Using PET-OMat-S in UPET, we look through 9 crystals that contain zinc one by one for a bulk modulus of 63.12 GPa, within 5.00 GPa. The table below lists the mean nearest-neighbour distance for each candidate, taken from earlier calculations.

```
candidate,mean nearest-neighbour distance (Å)
Zn4Si2GeSnN8 (P1),1.8578
Zn4SiGe2SnN8 (P1),1.8958
ZnCuS2 (C2/m),2.3349
Zn2CdHgO4 (P3m1),2.0548
ZnCdTe2 (P3m1),2.7295
MgZnCd2S4 (I-4),2.4322
ZnGeSb2 (I-42d),2.6715
Zn4TeSe3 (P-43m),2.5218
ZnGa2SnN4 (I-42m),2.0055
```

Previous results for crystals that contain zinc point to a trend: a larger mean nearest-neighbour distance mostly comes with a lower bulk modulus. The search follows this trend. The first candidate is Zn4Si2GeSnN8, and its bulk modulus comes out as 163.36 GPa. Since the value is too high, a crystal with a larger mean nearest-neighbour distance comes next. That is Zn4TeSe3, at 2.5218 Å, and it yields 51.42 GPa. From a straight line through the last two results, the mean nearest-neighbour distance we want is about 2.4524 Å. The nearest remaining candidate is MgZnCd2S4 (2.4322 Å), giving 56.80 GPa. The last two results, taken on a straight line, reach the target at a mean nearest-neighbour distance of approximately 2.3269 Å. The candidate closest to this value is ZnCuS2 (2.3349 Å), for which the result is 62.54 GPa. That makes this the crystal we were after, and the search is complete.